The question was which of 12 crystals with the antifluorite structure had a lattice thermal conductivity at 300 K of 3.85 W/(m K), within 0.80 W/(m K). The lattice thermal conductivity at 300 K was calculated for one candidate at a time with PBEsol in VASP. The Debye temperature of each candidate, known from earlier calculations, was as follows.

```
candidate  elastic Debye temperature (K)
K2S                               240.94
Rb2Se                             139.78
Ca2Si                             378.23
Be2C                             1682.59
Li2S                              593.50
K2Se                              192.26
Li2O                              970.74
Rb2S                              162.77
Li2Te                             270.62
K2O                               288.87
Na2O                              496.61
K2Pt                              136.97
```

In earlier results for crystals with the antifluorite structure, those with a higher Debye temperature tended to have a higher lattice thermal conductivity at 300 K. Candidates were chosen with this in mind.

K2Pt was calculated first. Its lattice thermal conductivity at 300 K was 1.91 W/(m K).

The value lay below the target, so Rb2S, with a higher Debye temperature (162.77 K), followed. It gave 2.54 W/(m K).

Since the value fell short of the target, the next candidate was K2Se, with a higher Debye temperature of 192.26 K. Its result was 2.67 W/(m K).

Too low. The search moved to a higher Debye temperature and chose K2S, at 240.94 K, which gave 3.73 W/(m K).

This was the crystal sought, and the search ended after four runs.